Screening crystals that contain germanium for a target band gap

Goal: a band gap of 1.52 eV, within 0.10 eV, among 11 crystals that contain germanium. Candidates are run singly with PBEsol in GPAW 26.7.0. The calculations used structures previously relaxed with PBE. Candidates and their mean atomic mass, known beforehand:

```
candidate      structure  mean atomic mass (u)
Si2GeSb4          P2_1/m                    88
Ge2SnPb3            P3m1                   148
CsGeCl3              R3m                    62
SiGe2Sn3            P3m1                    88
SiGe2Sn3C6            Cm                    50
Hf4SiGeSn2O16       Pmmm                    55
Si3Ge                 R3                    39
BaZr2GeO6           Pmm2                    49
GeSn2Te2Se         P-3m1                   107
Ge2CSO                Cc                    41
SiGeSnO6              P2                    35
```

Earlier results for crystals that contain germanium mostly pair a higher mean atomic mass with a smaller band gap. The next candidate is chosen on that basis. Candidate one, SiGe2Sn3, yields 0.00 eV. The value is too low. Ge2CSO, whose mean atomic mass is lower at 41 u, gives 1.54 eV. The target is met within the tolerance, and this crystal ends the search.